Using PBE in GPAW, I searched for the biaxial strain in the (0001) plane that gives Zr3Te2S (R32) a maximum zone-centre phonon frequency without LO shift of 252 cm⁻¹, within 1 cm⁻¹. My calculations cover -0.8, 0, +0.8 and +1.6 % and nothing else.

Starting at 0 %, I get 249 cm⁻¹. That is too low, and from one run I cannot tell which way to go, so I make a second run at +1.6 %. It gives 242 cm⁻¹. A linear estimate gives about -0.69 %. The nearest setting to that is -0.8 %, where the result is 252 cm⁻¹. It meets the target of 252 cm⁻¹ within the tolerance, so I made no further runs.